It is asked which of 9 crystals that contain phosphorus has a bulk modulus of 51.0 GPa, within 1.0 GPa. The bulk modulus is calculated with PET-MAD-S 1.6 in UPET for one candidate at a time.

For each candidate, the mean nearest-neighbour distance has already been calculated. The values are given below.

```
candidate      structure  mean nearest-neighbour distance (Å)
NaScAg2P2          P-62m                                 2.66
Ga5InP6             P3m1                                 2.37
Al7P3N4              R3m                                 2.02
Y2PICl2             Pmmm                                 2.80
KZrPBr2            P-6m2                                 2.75
AlGa3Sb3P             Cm                                 2.52
AlGa4P5            I-4m2                                 2.36
AlGa2SbP2          I-4m2                                 2.43
Ga2In4Sb3As2P         C2                                 2.55
```

In earlier results for crystals that contain phosphorus, the bulk modulus mostly falls as the mean nearest-neighbour distance rises, a larger mean nearest-neighbour distance going with a lower bulk modulus. This trend guides the selection. A value of 67.5 GPa results for AlGa2SbP2, the first candidate. The value is too high. The next candidate is therefore AlGa3Sb3P, whose mean nearest-neighbour distance is larger, at 2.52 Å, and for which 54.3 GPa is obtained. A straight line through the last two results places the target at a mean nearest-neighbour distance of about 2.54 Å. Of the candidates left, Ga2In4Sb3As2P comes nearest, with 2.55 Å, and it gives 51.5 GPa. The result lies within the tolerance of the target, so this is the crystal that was looked for, and the search is concluded after three runs.